To find a crystal with a transverse speed of sound of 2.2 km/s (within 0.1 km/s) among 15 crystals of space group P2/m, I ran PET-OMAD-S calculations in UPET 0.3.1, one candidate after another.

The candidates' mean nearest-neighbour distances, from calculations done earlier, are set out in this table:

| candidate | mean nearest-neighbour distance (Å) |
|---|---|
| BaCaSi4 | 2.62 |
| NbW3Si8 | 2.61 |
| Sn6Te5Se | 3.08 |
| YAlGa2N4 | 2.12 |
| Al2CuAu | 2.64 |
| Li2YSbSe4 | 2.80 |
| YGa5N6 | 2.10 |
| Ag3RhSn4 | 2.72 |
| AlNiCu2 | 2.47 |
| BaLaSi4 | 2.63 |
| NbWMo2 | 2.73 |
| Hf3CN2 | 2.25 |
| AgMo3 | 2.63 |
| YAl2InN4 | 2.14 |
| Al6Cu2Ag | 2.51 |

I chose candidates with one trend in mind: in earlier results for crystals of space group P2/m, those with a larger mean nearest-neighbour distance tend to have a lower transverse speed of sound.

For Sn6Te5Se, the first candidate, the transverse speed of sound came out as 1.8 km/s.

That is too low, so the next candidate had a smaller mean nearest-neighbour distance: Li2YSbSe4, at 2.80 Å. It gave 2.3 km/s.

This crystal fits the target, so no further candidates needed checking.